## Searching crystals of space group Cmmm that contain oxygen for a given bulk modulus

Among 14 crystals of space group Cmmm that contain oxygen, we look for one with a bulk modulus of 176.44 GPa ± 4.00 GPa. Candidates are calculated one by one with MACE-MPA-0 in MACE.

Known volumes per atom of the candidates, from earlier calculations:

| candidate | volume per atom (Å³) |
|---|---|
| TiSnS2O2 | 16.05 |
| TaSO | 15.49 |
| NbRu3O8 | 11.25 |
| W2SeO9 | 14.73 |
| MgNb2O6 | 12.03 |
| Bi4TeSO4 | 19.22 |
| TaCrS2O2 | 15.43 |
| TiSnO4 | 11.63 |
| BiSbO4 | 14.74 |
| ZrSnO4 | 13.05 |
| HfSnO4 | 12.69 |
| WMoO6 | 15.61 |
| VGaO4 | 10.32 |
| NbGaO4 | 11.39 |

The choice uses a trend from earlier results for crystals of space group Cmmm that contain oxygen: where the volume per atom is larger, the bulk modulus is mostly lower.

1. Starting with MgNb2O6, the calculation gives 154.08 GPa.
2. Too low, so next a crystal with a smaller volume per atom: VGaO4, at 10.32 Å³. It gives 173.73 GPa.

This crystal meets the target 176.44 GPa, and the search ends.